## Finding the share of Mg replaced by Zn that gives Mg3Al2N4 (C2/c) a desired mean nearest-neighbour distance

At which share of Mg replaced by Zn does the mean nearest-neighbour distance of Mg3Al2N4 (C2/c) come to 1.91 Å, within 0.01 Å? We settle this by calculations with r2SCAN in VASP 6.6.1. Calculations are available only at the following settings: 0, 16.7, 50, 83.3 and 100 %.

A first calculation at 16.7 % yields 1.95 Å. This is too high, and from one run alone we cannot tell which way to go. A second run at 0 % gives 1.97 Å. A straight line through the last two runs reaches the target at about 50 %. The nearest available setting is 50 %, which gives 1.94 Å. The last two runs, joined by a straight line, suggest about 100 %. We therefore try 100 %, the nearest available setting, which gives 1.87 Å. From a linear estimate based on the last two runs, the target should be reached near 71 %. The closest setting we can use is 83.3 %, and it yields 1.91 Å. This is within the tolerance, so the search ends here after five runs.